This search looks for a mean nearest-neighbour distance of 2.4955 Å, within 0.0200 Å, among 10 crystals of space group P2_1/c, calculating one candidate at a time with PBEsol in the unnamed code.

Each candidate's mean atomic mass is known in advance and listed below.

| candidate | mean atomic mass (u) |
|---|---|
| ZrSe2 | 83.06 |
| NaSb | 72.38 |
| ZrHfO4 | 55.62 |
| PdIrGe2 | 110.97 |
| HfVSe4 | 90.89 |
| ZrS2 | 51.78 |
| ZnP4 | 37.86 |
| NiPtAs4 | 92.24 |
| ZrO2 | 41.07 |
| SnSiO4 | 35.13 |

In earlier results for crystals of space group P2_1/c, those with a higher mean atomic mass mostly have a larger mean nearest-neighbour distance. The choice of candidate follows this trend.

The search starts with ZnP4, which gives 2.2357 Å.

Too low, so the search moves to a higher mean atomic mass and takes ZrHfO4 (55.62 u), which yields 2.0854 Å.

Contrary to the rule, the result for ZrHfO4 is further from the target. Other factors besides the mean atomic mass play a part, and the search proceeds. Since the result lies below the target, HfVSe4 comes next, with a higher mean atomic mass of 90.89 u. Its value is 2.4895 Å.

This is the crystal the search was looking for.